Target: a maximum zone-centre phonon frequency without LO shift of 1059.41 cm⁻¹ for TiGeO4 (F-43m), within 5.00 cm⁻¹. Setting varied: pressure. Each run is calculated with BLYP in SIESTA. Runs are available only at the following settings: 0, 1.5, 3, 4.5 and 6 GPa.

The initial run is made at 0 GPa and gives 970.44 cm⁻¹. Only settings on one side of the first run remain, since that run sat at the end of the range and fell below the target. Running 3 GPa gives 1021.24 cm⁻¹. The result moved toward the target but fell short, so the next run is at 6 GPa, further on. It gives 1071.79 cm⁻¹. With the target bracketed by 3 GPa and 6 GPa, the search continues at 4.5 GPa, which gives 1048.15 cm⁻¹. Between 4.5 GPa and 6 GPa the result passes the target of 1059.41 cm⁻¹, but both values stay outside the tolerance and no further setting is available. The best result is 1048.15 cm⁻¹, at 4.5 GPa. A straight line through the two results reaches the target at about 5.2 GPa.